Among 9 crystals that contain tungsten, a crystal with a mean nearest-neighbour distance of 2.8302 Å within 0.0300 Å is sought. The candidates are calculated one after another with PBE in SIESTA.

Each candidate's mean atomic mass, already known, is given in the table below.

\begin{tabular}{lrr}
\hline
candidate & structure & mean atomic mass (u) \\
\hline
TiTa2W & C2/c & 148.4 \\
Ti3W4 & Fmmm & 125.6 \\
TiWSi2 & Pmm2 & 72.0 \\
ZrWO5 & Amm2 & 50.7 \\
WMo & P4/nmm & 139.9 \\
WMo2 & Fmmm & 125.2 \\
WMoO6 & P4cc & 47.0 \\
TaNbW12 & Cmmm & 177.1 \\
W3Mo3B2P2 & Amm2 & 92.3 \\
\hline
\end{tabular}

In earlier results for crystals that contain tungsten, crystals with a higher mean atomic mass were mostly found to have a larger mean nearest-neighbour distance, and this was taken into account in choosing the next candidate.

A value of 1.9235 Å is found for the first candidate, ZrWO5.

The result lies below the target. Accordingly, WMo, whose mean atomic mass of 139.9 u is higher, is calculated next and gives 2.7488 Å.

A linear estimate from the two most recent results suggests a mean atomic mass of roughly 148.7 u. The closest candidate left is TiTa2W, at 148.4 u, which yields 2.8193 Å.

At 2.8193 Å, TiTa2W lies within the tolerance, and three runs were required to find it.